### Locating the strain along [001] under uniaxial stress at which Ti3Al2Ni3 (Pm) reaches a set density

The question for Ti3Al2Ni3 (Pm) is which strain along [001] under uniaxial stress gives a density of 5.584 g/cm³ within 0.005 g/cm³. Runs with MEAM in LAMMPS settle it. We can run the calculation at -2, -1, 0, +1 and +2 %, but not at any other setting.

The search begins at 0 %, which gives 5.605 g/cm³. The value so far is too high. Since stretching a crystal usually lowers its density, the next run moves to +2 %. It gives 5.558 g/cm³.

From the last two runs, a linear estimate gives +0.9 %. At +1 %, the closest available setting, the result is 5.581 g/cm³. That meets the target of 5.584 g/cm³ within the tolerance. The search ends after three runs.